The search covers 10 crystals that contain silicon, with the goal of a minimum direct gap of 2.0 eV within 0.2 eV. One candidate at a time is calculated with HSE06, run in VASP 6.6.1. Before these calculations, all structures were relaxed with r2SCAN.

The mean atomic mass of each candidate is known beforehand and appears in the table below.

```
candidate           mean atomic mass (u)
Li2ZnSiS4 (Pmn2_1)                  29.4
Si3SnO8 (P3)                        27.6
Sr2SiO4 (I4/mmm)                    38.2
SiSn3O8 (Cmmm)                      42.7
SiTe2 (I-42d)                       94.4
Si2Ge (I4_1/amd)                    42.9
Ge2SiN4 (R3m)                       32.8
WSiSn2O8 (R3m)                      48.1
GaAuSiSe4 (I-4)                     87.2
HfTi2SiC4 (P3m1)                    43.8
```

Among crystals that contain silicon, a higher mean atomic mass has mostly gone together with a smaller minimum direct gap in earlier results, and the search uses this as a guide. Starting with Li2ZnSiS4, we obtain 4.1 eV. As the result exceeds the target, we turn to a crystal with a higher mean atomic mass, namely WSiSn2O8 (48.1 u), which yields 3.4 eV. A straight line through the last two results puts the target at a mean atomic mass of about 85.5 u. Of the crystals left, GaAuSiSe4 comes nearest (87.2 u), and it gives 2.1 eV. This is the crystal the search was looking for, so no further candidates need to be checked.